**The lattice parameter a of ZrHf3Se8 (single layer) as a function of share of Hf replaced by Sn**

At which share of Hf replaced by Sn does the lattice parameter a of ZrHf3Se8 (single layer) reach 7.7237 Å, within 0.0050 Å? This is answered by calculations with MACE-MPA-0 in MACE. Only the settings 0, 33.3, 66.7 and 100 % can be computed.

A first calculation at 100 % gives 7.7597 Å. An extreme setting was used first, and the value it produced is above the target. Because no setting lies further out, the search proceeds inward to 33.3 %, which gives 7.7260 Å. This meets the target of 7.7237 Å within the tolerance. The search is complete.